The question is which of 10 crystals of space group P3m1 has a Debye temperature of 214 K, within 20 K. We calculate the Debye temperature one candidate at a time, with PET-OMat-S in UPET. Earlier calculations give the volume per atom of each candidate, as listed below.

| candidate | volume per atom (Å³) |
|---|---|
| MgCdCu2O4 | 12.992 |
| Co10NiPd | 11.270 |
| VGaSiC | 15.072 |
| Ni3PdSiGe | 12.321 |
| CdSnP2 | 26.590 |
| Mg2Cd4Te3S3 | 30.023 |
| CoNiPCl | 15.611 |
| V3Al2WC2 | 12.410 |
| B6Sb5P | 17.238 |
| WSiN2 | 10.558 |

Among crystals of space group P3m1, a larger volume per atom has mostly gone with a lower Debye temperature in earlier results. We use this to decide which candidate to try.

We start with V3Al2WC2, which gives 594 K.

Too high. The next candidate, Mg2Cd4Te3S3, has a larger volume per atom of 30.023 Å³ and gives 192 K.

The result falls short of the target. Next comes B6Sb5P, with a smaller volume per atom of 17.238 Å³, and it gives 492 K.

Since the value is too high, we pick a candidate with a larger volume per atom. That is CdSnP2, at 26.590 Å³, which yields 244 K.

The search closes here without finding the crystal. From what we have computed, and from the rule that steered us, its volume per atom ought to lie between 26.590 Å³ and 30.023 Å³. There is, however, no remaining candidate in that range. Of everything tried, Mg2Cd4Te3S3 came closest, with 192 K.